We want the pressure at which Ta3NbO10 (Pm) has a volume per atom of 13.79 Å³, to within 0.05 Å³. The runs below use PBEsol in the unnamed code. Keep in mind that the calculations are available at 0, 5, 10, 15 and 20 GPa and at no other settings.

We start at 10 GPa. This gives 13.22 Å³. At this point the result is too low. It is known that pressure lowers the volume per atom. Following that, the next run uses 5 GPa, and the value there is 13.49 Å³.

A linear estimate from the last two runs puts the target near -0.6 GPa. We run at 0 GPa, the closest available setting, and get 13.81 Å³. This run, at 0 GPa, gives 13.81 Å³ and meets the target. We stop here after three runs.